I want to find the biaxial strain in the (001) plane at which BaHgPb (C2/m) has a mean nearest-neighbour distance of 3.274 Å, within 0.001 Å. For this I use PBE in CP2K. The runs I have available cover 0, +1.5, +3 and +4.5 % and nothing in between.

I begin at 0 %, which gives 3.258 Å. Since the value is too low and stretching a crystal usually moves its atoms apart, I shift to +1.5 %. The result there is 3.267 Å. The linear estimate from the last two runs is about +2.7 %. The nearest setting I can use is +3 %, and there I obtain 3.274 Å. The result lies within the tolerance of the target, so I am done after three runs.